Matching a target band gap in LiCl (rock salt) by varying the pressure

The task is set for LiCl (rock salt). At which pressure does its band gap come to 6.59 eV, within 0.04 eV? Calculations with PBE in the unnamed plane-wave code are used to answer this. Available settings: -2, -1, 0, 0.3, 0.7, 1.5, 3, 5, 7.5 and 10 GPa. No other settings can be run.

The search is started at 3 GPa. The result is 6.73 eV. This result is too high. To find the direction, a second run is needed. At 1.5 GPa, it gives 6.51 eV. No setting meets the tolerance. The target of 6.59 eV lies between the results of 1.5 GPa and 3 GPa, which are neighbours among the available settings. Neither result is close enough. The nearest is obtained with 1.5 GPa, at 6.51 eV. A straight line between the two results reaches the target at about 2.05 GPa.